We sought the pressure at which the density of Fe (fcc) reached 9.02 g/cm³ to within 0.03 g/cm³, using MACE-MPA-0 calculations in MACE. Only the settings 0, 4, 8 and 12 GPa were accessible to the calculations.

At 12 GPa, the first result was 9.64 g/cm³. The result so far was too high. It is known that pressure raises the density, so 4 GPa was chosen next and gave 9.35 g/cm³.

The previous step fell short, so 0 GPa, further along, came next. It gave 9.01 g/cm³. This met the target of 9.02 g/cm³ within the tolerance after three runs in total.